The biaxial strain in the (0001) plane at which the effective hole mass of MoS2 (P6_3/mmc) comes to 0.634 mₑ, within 0.010 mₑ, is sought. Calculations were performed with non-SCC DFTB+LJ in DFTB+. The structures used here were obtained beforehand by relaxation with PBE+D3(BJ). No settings other than -2, -1, 0, +1 and +2 % were considered in the calculations.

At 0 %, the first run yields 0.677 mₑ. The value is too high. Since one run does not show which way to go, a second run is made at -1 %. It gives 0.737 mₑ. A linear estimate through the last two results gives about +0.7 %. The closest available setting, +1 %, is used next and yields 0.632 mₑ. This value lies within the tolerance, so the search was concluded after three runs.